A Drude plasma energy of 9.53 eV, within 0.30 eV, is the target of this search among 13 elemental crystals. For each candidate, the Drude plasma energy is obtained from a separate WC calculation in Elk 10.4.9. These calculations were performed on structures that had already been relaxed at the PBEsol level.

The following table lists the Fermi velocity of every candidate, as known from earlier calculations.

```
candidate  structure  mean Fermi velocity (×10⁵ m/s)
Rh               fcc                             6.2
Cu               fcc                            10.9
Pd               fcc                             3.0
Ba               fcc                             3.2
Nb               bcc                             5.7
Ag               fcc                            14.2
Ca               fcc                             3.5
V                bcc                             4.1
Ta               bcc                             6.1
Li               bcc                             8.4
Ir               fcc                             7.9
Al               fcc                            14.3
W                bcc                             8.3
```

Among elemental crystals, earlier results show that the Drude plasma energy is mostly higher where the Fermi velocity is higher. The candidates are chosen with this in mind. As the first candidate, V is calculated, and its Drude plasma energy comes out as 8.45 eV. This result is below the target, so a crystal with a higher Fermi velocity is taken next: Nb, whose Fermi velocity is 5.7 ×10⁵ m/s. It gives 9.41 eV. With this result inside the tolerance, the crystal is identified as the one sought, after two runs.